The task was to identify which of 10 crystals of four elements has a density of 6.825 g/cm³ within 0.300 g/cm³. The density was computed successively for individual candidates with revTPSS in VASP. The candidates and their previously known mean atomic mass are as follows.

```
candidate   structure  mean atomic mass (u)
Ca2MgP2O8        R-3m                  22.6
Nb2Fe2SbAs      P-4m2                  82.4
SrTi2PbO6      P4/mmm                  48.7
Ti2VWSi4         Pmmm                  55.4
Li2Mg4GaAg     P4/mmm                  36.1
BaSn2PbO6        I4mm                  67.8
TiTaAl9Mo        Fmm2                  47.3
ZrIr2MoSi2     Pmc2_1                 104.6
TiTaNbN3        P-6m2                  60.6
Sr2ZnTeO6       Fm-3m                  46.4
```

Among crystals of four elements, a higher mean atomic mass has mostly been found together with a higher density in earlier results, and the selection of candidates was guided accordingly.

The calculation for TiTaNbN3, taken first, gives 9.720 g/cm³.

The value lies above the target. The next candidate, Li2Mg4GaAg, has a lower mean atomic mass of 36.1 u and gives 3.336 g/cm³.

A straight line through the two most recent results meets the target at a mean atomic mass near 49.5 u. The nearest remaining candidate, SrTi2PbO6 with 48.7 u, gives 6.607 g/cm³.

This agrees with the target of 6.825 g/cm³ within the tolerance, so this crystal is the one sought, identified after three runs.